One candidate at a time, the formation energy of 15 crystals that contain boron is calculated with rev-vdW-DF2 in VASP until one comes to −0.5683 eV/atom, within 0.0600 eV/atom.

Earlier calculations give the volume per atom of each candidate:

| candidate | volume per atom (Å³) |
|---|---|
| GaB3P2N2 (P-6m2) | 13.75 |
| Al4B4AsN7 (Pmm2) | 12.59 |
| CuBS2 (Amm2) | 15.72 |
| Al3B2AsN6 (P3m1) | 9.51 |
| YAl2BN4 (P3m1) | 9.19 |
| BS (NiAs type) | 10.88 |
| AlB2As3 (Fmm2) | 21.50 |
| Al2B3PN4 (Cm) | 11.12 |
| AlBN2 (Aem2) | 10.12 |
| InB4Sb5 (R3m) | 21.41 |
| GaB3P2N2 (Cm) | 10.30 |
| YAlBN3 (Cmcm) | 11.04 |
| InBN2 (C2/m) | 11.18 |
| Ga2B3SbAs6 (P3m1) | 17.70 |
| InBSbAs (R3m) | 21.56 |

In earlier results for crystals that contain boron, the formation energy is mostly higher when the volume per atom is larger. This is used to choose the next candidate.

1. The search starts with YAlBN3, which gives −0.9702 eV/atom.
2. Since the value is below the target, a candidate with a larger volume per atom follows: GaB3P2N2 (P-6m2), at 13.75 Å³. Result: 0.1093 eV/atom.
3. The straight line through the last two results reaches the target at a volume per atom of about 12.05 Å³, and Al4B4AsN7 (12.59 Å³) is closest among those left. It gives −0.6158 eV/atom.

This is the crystal that was looked for, after three runs.